The question considered here is the strain along [0001] under uniaxial stress at which GaInO3 (R32) attains a volume per atom of 11.131 Å³, with a tolerance of 0.008 Å³. Calculations with r2SCAN, carried out in VASP 6.6.1, are used to answer it. Calculations are available only at -1.5, -0.75, 0, +0.75 and +1.5 %.

The search begins at +0.75 %, where the result is 11.257 Å³. The value obtained so far is too high. Since stretching a crystal usually gives it more volume, the next setting is 0 %, which gives 11.217 Å³. A straight line through the last two runs reaches the target at about -1.61 %. The nearest available setting lies at -1.5 %, where the result is 11.130 Å³. This satisfies the tolerance. The search therefore ends, having required three runs in total.